Using PBE in VASP, we calculate the band gap of AlGa5N6 (Cm) at several values of the biaxial strain in the (100) plane until it reaches 1.4 eV, within 0.1 eV. Calculations are available only at 0, +1.5, +3 and +4.5 %, so the answer has to be chosen from among these settings.

At 0 %, the first run gives a value of 2.0 eV. We started at one end of the available settings, and the value there is too high. Only the settings on the opposite side can help, so the next run uses +1.5 % and yields 1.8 eV. The linear estimate from the last two runs is about +4.5 %, so the next run is at the nearest available setting, +4.5 %. It gives 1.3 eV. This is within the tolerance, so the search ends here after three runs.